**Screening of crystals of space group P4/nmm for a prescribed linear thermal expansion coefficient at 300 K**

Among 11 crystals of space group P4/nmm, a crystal with a linear thermal expansion coefficient at 300 K of 31 ×10⁻⁶/K (tolerance 1 ×10⁻⁶/K) is sought. Each candidate is calculated separately with PET-OMAD-S in UPET.

The candidates and their shear modulus, as obtained in earlier calculations:

| candidate | shear modulus (GPa) |
|---|---|
| RbLiSe | 14 |
| RbLiS | 18 |
| HfGeSe | 68 |
| KCdBi | 12 |
| HfSiO | 108 |
| NaInSi | 14 |
| HfSiS | 87 |
| HfSiSe | 75 |
| TaWN | 163 |
| TaRuN | 154 |
| BaICl | 12 |

Selection rule, valid for crystals of space group P4/nmm: a higher shear modulus mostly indicates a smaller linear thermal expansion coefficient at 300 K, according to earlier results.

Starting with TaWN, the calculation yields a linear thermal expansion coefficient at 300 K of 5 ×10⁻⁶/K.

Below target. Selecting a lower shear modulus: RbLiSe, shear modulus 14 GPa, result 29 ×10⁻⁶/K.

The value is too low. KCdBi, with its lower shear modulus of 12 GPa, is calculated next and yields 31 ×10⁻⁶/K.

This is the crystal that was looked for. No further candidates are examined.